The target is a density of 6.334 g/cm³ for FeNi5O6 (C2/m), with a tolerance of 0.010 g/cm³. The setting varied is the biaxial strain in the (001) plane. Each run uses SevenNet-0 in SevenNet. Calculations could be carried out at -1, 0, +1 and +2 % and at no other settings.

Run one is at +2 %, with a result of 6.262 g/cm³. The result so far is too low. It is known that stretching a crystal usually lowers its density. The next run therefore uses 0 %. It gives 6.418 g/cm³. By a linear estimate, the target lies at roughly +1.1 %. The run is made at +1 %, the nearest available setting. It returns 6.337 g/cm³. The search stops here. The setting +1 % yields 6.337 g/cm³, meeting the target after three runs.